**BiO2 (P4_2/mnm): finding the pressure that gives the wanted density**

This page records a search for the pressure that brings the density of BiO2 (P4_2/mnm) to 8.892 g/cm³ (tolerance 0.020 g/cm³), using LAK in VASP. I have 0, 2, 4 and 8 GPa to choose from when setting up runs, and nothing in between.

At 0 GPa the result is 8.412 g/cm³.

The result so far is too low. Since pressure raises the density, I moved to 2 GPa, which gives 8.543 g/cm³.

From a linear estimate over the last two runs, the target should be near 7.3 GPa. The nearest setting I can use is 8 GPa: 8.899 g/cm³.

This meets the target of 8.892 g/cm³ within the tolerance, and I stopped after three runs.